# Which of the crystals that contain molybdenum has the wanted elastic constant C11

We're looking among 14 crystals that contain molybdenum for one with an elastic constant C11 of 231 GPa, give or take 3 GPa. Each candidate is calculated with PBE+D3(BJ) in GPAW, one after the other.

So before starting, here is the formation energy of each candidate, as found in earlier calculations.

```
candidate          formation energy (eV/atom)
MoS2 (R3m)                            -1.0193
WMo3S8 (P-6m2)                        -1.0051
MoS2 (P6_3/mmc)                       -1.0188
MoSeS (P6_3mc)                        -0.8479
WMoS4 (P-6m2)                         -0.9917
Mo3SnS8 (P-6m2)                       -0.7445
HfMoS4 (P-6m2)                        -1.1710
MoSeS (P-3m1)                         -0.8426
MoTeSe (P6_3mc)                       -0.4660
MoTeSe (P-6m2)                        -0.4598
MoTeS (P6_3mc)                        -0.6120
MoSeS (R3m)                           -0.8486
Mo4Te3Se4S (P3m1)                     -0.5453
MoAsBr (R3m)                          -0.2614
```

Among crystals that contain molybdenum, a higher formation energy has mostly gone with a lower elastic constant C11 in earlier results, so we can use the formation energy as a guide. We start with MoSeS (R3m), and its elastic constant C11 comes out at 210 GPa. The result is below the target, so we pick a crystal with a lower formation energy, namely MoS2 (R3m) at -1.0193 eV/atom, and get 233 GPa. Since the result is within the tolerance of the target value, this is the crystal we wanted.